Using PBEsol in VASP, we search for the pressure at which the mean nearest-neighbour distance of In2CuSnO6 (P-6m2) comes to 2.0120 Å, allowing a deviation of 0.0030 Å. The calculations cover only the settings 0, 5, 10 and 20 GPa.

We begin at 5 GPa and obtain 1.9960 Å. So far the value is too low. Given that pressure usually brings the atoms closer together, the search turns to 0 GPa, where the calculation yields 2.0131 Å. This lies within the tolerance, and the search ends after two runs.